**Finding the biaxial strain in the (0001) plane at which HgGeO3 (R32) reaches a target mean nearest-neighbour distance**

The task is to find the biaxial strain in the (0001) plane at which HgGeO3 (R32) has a mean nearest-neighbour distance of 1.967 Å, to within 0.002 Å. Each run uses PET-MAD-S 1.6 in UPET. Runs can only be done at -3, -2, -1 and 0 %. Nothing in between is available.

We start at 0 % and obtain 1.980 Å. So far the result is too high. It is known that stretching a crystal usually moves its atoms apart. This points to −1 % as the next setting, and it gives 1.972 Å. A straight line through the two latest runs crosses the target at about −1.6 %. The run at −2 %, nearest to this, gives 1.964 Å. The target lies between the results for −2 % and −1 %, two neighbouring settings, but neither result is within the tolerance. The closest is −2 %, with 1.964 Å. A straight line between the two results reaches 1.967 Å at about −1.6 %.